### Searching among crystals of two elements for a chosen band gap

Which of 12 crystals of two elements has a band gap of 1.20 eV, within 0.10 eV? To answer this, the band gap of one candidate after another is calculated with revPBE+D3 in GPAW.

The mean nearest-neighbour distance of each candidate is already known from earlier calculations and is listed in the table below.

| candidate | structure | mean nearest-neighbour distance (Å) |
|---|---|---|
| BP | zinc blende | 1.963 |
| InAs | wurtzite | 2.649 |
| InN | wurtzite | 2.168 |
| In2S3 | R-3c | 2.559 |
| AlAs | wurtzite | 2.466 |
| BAs | wurtzite | 2.071 |
| AlN | wurtzite | 1.896 |
| GaN | wurtzite | 1.979 |
| GaN | zinc blende | 1.979 |
| KNa | CsCl type | 4.154 |
| AlP | zinc blende | 2.371 |
| ZnS | wurtzite | 2.320 |

Previous work on crystals of two elements indicates that a larger mean nearest-neighbour distance usually accompanies a smaller band gap. This relation helps decide which candidate to try next.

We begin with InAs, for which the calculation gives 0.00 eV.

As the result falls short of the target, we turn to a crystal with a smaller mean nearest-neighbour distance, namely BAs (2.071 Å), which yields 1.17 eV.

This crystal is therefore the one that was looked for, and the search ends here.